Objective: a uniaxial stress of -1.0 GPa ± 0.2 GPa for LiInO2 (R-3m), reached by adjusting the strain along [0001] under uniaxial stress. Method: PBEsol, run in VASP 6.6.1. The available settings are limited to -1.5, -0.75, +0.75 and +1.5 %, and no runs are possible in between.

Starting at +1.5 %, the result is 2.0 GPa. Status: the value is too high. It is known that more stretching needs more tensile stress. Setting +0.75 % lies on the side this indicates, and its result is 1.0 GPa. A straight line through the two latest points meets the target near -0.75 %, so -0.75 % is chosen. Result: -1.0 GPa. The search ends here, since the result is close enough to the target. Total: three runs.